Screening crystals of four elements for a target effective hole mass

Question: which of 9 crystals of four elements has an effective hole mass of 0.646 mₑ, within 0.050 mₑ? The effective hole mass is calculated with r2SCAN in GPAW, one candidate at a time.

The table lists the minimum direct gap of each candidate, as known from earlier calculations.

```
candidate   structure  minimum direct gap (eV)
Ba3TiSn2O9     P4/mmm                    2.413
ZrHfPb2O6         R3m                    3.532
Ba2ZrSnO6       Fm-3m                    4.814
Hf2SiGeO8        Imm2                    3.128
ZrHfSn2O6        P4mm                    2.386
MgZnCd2O4      Cmc2_1                    0.996
HfSi2SnO8        Immm                    3.452
Y2ScInN4         P4mm                    0.849
Sc2AlIn2N5       C2/m                    2.040
```

Earlier results for crystals of four elements show that a larger minimum direct gap mostly goes with a larger effective hole mass, which guides the choice.

Ba3TiSn2O9 comes first. Its effective hole mass is 1.810 mₑ.

To come down, the next choice is Y2ScInN4, whose minimum direct gap of 0.849 eV is smaller. It gives 0.403 mₑ.

A straight line through the two latest results reaches the target at a minimum direct gap of about 1.119 eV. Next is MgZnCd2O4, the closest left at 0.996 eV, giving 0.667 mₑ.

This is the crystal that was wanted, and the search ends.